For CdCN2 (R-3m), the share of Cd replaced by Hg that gives a band gap of 2.22 eV, within 0.08 eV, is sought here with PBEsol+D3(BJ) in GPAW. All calculations start from structures relaxed with HSE06. Calculations can be carried out only at the following settings: 0, 33.3, 66.7 and 100 %.

A first run at 33.3 % yields 1.38 eV.

This is too low, and one run does not show which way to go, so a second run is made at 100 %. It gives 0.75 eV.

Since the last step went the wrong way, the next run is made at 0 % instead, giving 2.27 eV.

The search is complete, since this value is within the tolerance.